Here I look among 12 films that contain nickel for one with a maximum atomic spin moment of 2.798 μB within 0.090 μB, calculating each candidate in turn with r2SCAN in the unnamed code. I took the crystal structures from earlier relaxations with PBEsol. Here is the density of states near the Fermi level of each candidate as known from earlier calculations.

| candidate | crystal structure | film | DOS within 0.2 eV of the Fermi level (states/eV per atom) |
|---|---|---|---|
| Fe2CoNiB2(110) | Fmm2 | 3.6 Å | 0.55 |
| NiPt3(001) | C2/c | 8.9 Å | 0.98 |
| CoNiPd(11-20) | P3m1 | 3.9 Å | 0.90 |
| Ni3Cu(111) | – | 8 Å, Cu at the surface | 1.02 |
| Ni4Pd2Pt3(001) | – | 12 Å, Pd at the surface | 1.09 |
| Co2Ni2Pt(11-20) | R3m | 3.9 Å | 0.85 |
| Mn3Ni3Sn2(0001) | – | 8 Å, Ni at the surface | 0.54 |
| Fe3CoNiPd(010) | Cm | 3.6 Å | 0.86 |
| Co2Ni3Pd(100) | – | 8 Å, Co at the surface | 1.04 |
| FeNiB(010) | – | 8 Å, Fe at the surface | 0.49 |
| Mn2Fe3Co4Ni6(100) | – | 11 Å, Mn at the surface | 0.72 |
| Ni2Pt(001) | – | 12 Å, Ni at the surface | 1.17 |

I choose using a trend from earlier results for films that contain nickel: where the density of states near the Fermi level is higher, the maximum atomic spin moment is mostly smaller.

First I calculate Ni3Cu(111): 0.707 μB. Since that falls short, I pick Fe2CoNiB2(110), with the lower density of states near the Fermi level of 0.55 states/eV per atom. Its result is 2.753 μB. With this I have found the crystal for the target of 2.798 μB after two runs.